For SiS2 (Ibam), we search for the share of S replaced by Te that brings the density to 2.1 g/cm³, allowing a deviation of 0.1 g/cm³. All runs use rVV10 in the unnamed plane-wave code. Only the following settings are available for runs: 0, 25, 50, 75 and 100 %.

We begin at 75 % and obtain 4.0 g/cm³.

This is too high, and one run cannot tell us which way to go. A second run at 100 % gives 4.5 g/cm³.

That step led away from the target, so we go to the other side, to 25 %, and find 2.8 g/cm³.

Still short of the target, we go on in the same direction to 0 %, which yields 2.1 g/cm³.

The value falls within the tolerance, so no further runs are needed. In all, the search took four runs.